Finding the biaxial strain in the (11-20) plane that gives Hf2VN3 (P-3m1) the wanted strain normal to the plane

The aim was to find the biaxial strain in the (11-20) plane at which Hf2VN3 (P-3m1) has a strain normal to the plane of −1.109 %, to within 0.200 %, using MACE-MPA-0 calculations in MACE 0.3.16. Calculations are available only at -2.4, -1.2, +1.2 and +2.4 %, so the answer is limited to these settings.

Starting at +2.4 %, we obtain −1.963 %. Given that a crystal that is stretched in a plane usually gets thinner across it, a value that is too low points toward +1.2 %, and the run there gave −1.014 %. That settles it: +1.2 % gives −1.014 %, which meets the target.